# Dependence of the band gap of Ga5As2P3 (C2) on the biaxial strain in the (010) plane and choice of a working point

The question here is which biaxial strain in the (010) plane gives Ga5As2P3 (C2) a band gap of 1.75 eV, to within 0.02 eV. Calculations with r2SCAN, run in VASP, are used to answer it. The possible settings for a run are limited to -3, -2, -1 and 0 %, so the answer has to be found among these values.

We begin at −3 %, which yields 1.42 eV. At the outer end of the range, the first run fell short of the target. This leaves one direction open, and the protocol continues with −2 %. The value obtained there is 1.53 eV. From the last two results a linear estimate of 0.0 % follows. The nearest available setting to this is 0 %, which gives 1.74 eV. The deviation from the target is now within the tolerance. The search therefore ends after three runs.